This section searches 10 crystals that contain antimony for a density of 4.278 g/cm³ within 0.060 g/cm³. Each candidate is calculated in turn with SevenNet-0 in SevenNet.

The mean atomic mass of each candidate is already known and appears in the following table.

```
candidate     structure  mean atomic mass (u)
AlGaInSb3          I4mm                    96
Al6SbAs2P3           C2                    44
Sr2Ca2Sb2O         Imm2                    74
Al4GaB3Sb8           Cm                    74
Ga3Sb2As           P3m1                    88
Sr2SbF           P4/mmm                    79
CaYSbS           P4/mmm                    71
AlGa2SbN2          P3m1                    53
Al3In3Sb4As2         Cm                    89
AuSbTe2            P3m1                   143
```

Earlier results establish a rule that holds for crystals that contain antimony: the mean atomic mass and the density mostly rise together. This rule steers the search.

We calculate Al6SbAs2P3 first and obtain 3.188 g/cm³.

The result is too low. A higher mean atomic mass points to Al4GaB3Sb8, with 74 u, and the calculation gives 4.955 g/cm³.

From a linear estimate through the last two results, the target lies at a mean atomic mass of about 63 u. The closest remaining crystal, CaYSbS (71 u), gives 4.259 g/cm³.

With this value within the tolerance, the search has found its crystal after three runs.